A screen of iridium-doped crystals by gap between filled and empty levels

To find a crystal with a gap between filled and empty levels of 2.35 eV, within 0.06 eV, candidates from a set of 13 iridium-doped crystals are calculated one by one. The calculations use HSE06 in the unnamed code. Earlier calculations give the change in volume per atom for every candidate, as shown in the following table.

\begin{tabular}{lrrr}
\hline
candidate & crystal structure & defect & change in volume (\%) \\
\hline
SnO2 & P4\_2/mnm & Ir-doped, cell of 24 atoms & -1.435 \\
ZnTe & zinc blende & Ir-doped, cell of 32 atoms & -0.233 \\
TaNO & C2/m & Ir-doped, cell of 36 atoms & -0.473 \\
SnS & Pnma & Ir-doped, cell of 32 atoms & -0.962 \\
Ta2O5 & C2/c & Ir-doped, cell of 28 atoms & -0.790 \\
ZnS & wurtzite & Ir-doped, cell of 36 atoms & 0.249 \\
LiLa2FeO6 & R-3 & Ir-doped, cell of 40 atoms & 2.131 \\
Al2Ru & Fddd & Ir-doped, cell of 48 atoms & 0.215 \\
HfO2 & P4\_2/nmc & Ir-doped, cell of 24 atoms & 1.494 \\
SiO2 & P3\_221 & Ir-doped, cell of 27 atoms & 2.579 \\
Al2O3 & R-3c & Ir-doped, cell of 40 atoms & 1.982 \\
CdS & zinc blende & Ir-doped, cell of 32 atoms & -1.292 \\
ZrO2 & P4\_2/nmc & Ir-doped, cell of 48 atoms & 0.696 \\
\hline
\end{tabular}

Among iridium-doped crystals, earlier results suggest that a larger change in volume per atom mostly goes with a larger gap between filled and empty levels. The search uses this to choose the next candidate.

The first candidate is Ir-doped SnO2, and its gap between filled and empty levels comes out as 1.75 eV. The last result is too low, so a crystal with a larger change in volume per atom is next: Ir-doped SnS, whose change in volume per atom is −0.962 %. It gives 0.93 eV. Ir-doped SnS did not follow the rule of thumb: its result lies further from the target. The change in volume per atom is therefore not all that matters. The search goes on. To bring the result up, the search picks a crystal with a larger change in volume per atom: Ir-doped ZrO2 (0.696 %). It gives 2.26 eV. That is below the target. The next candidate therefore has a larger change in volume per atom: Ir-doped HfO2, at 1.494 %, which gives 2.31 eV. This crystal fits the search, and no further candidates are needed.